Out of 13 crystals of space group I-4m2, I looked for one with a volume per atom of 12.6 Å³, within 0.6 Å³. Each candidate was calculated in turn using PBE in VASP 6.6.1.

The mean atomic mass of each candidate is already known and is listed in the table below.

| candidate | mean atomic mass (u) |
|---|---|
| Cd3Hg2S5 | 89.87 |
| MnS | 43.50 |
| ZrAl2N3 | 31.20 |
| Ga3AsP2 | 57.67 |
| GeSn2P2 | 74.40 |
| BaTe | 132.47 |
| InSb | 118.29 |
| Mg8H | 21.72 |
| Ga2BAs3 | 62.50 |
| Al2BAs3 | 48.26 |
| Zn2BeSe3 | 62.78 |
| Ta2H5 | 52.42 |
| Al2InAs3 | 65.59 |

Earlier results for crystals of space group I-4m2 show that those with a higher mean atomic mass mostly have a larger volume per atom, and this was used to guide the choice of candidates.

The calculation for Al2BAs3, the first candidate, gives 20.2 Å³. As this is too high, a crystal with a lower mean atomic mass was needed, and ZrAl2N3, at 31.20 u, gives 12.3 Å³. This is close enough to 12.6 Å³ to meet the tolerance, so this crystal is the one that was wanted.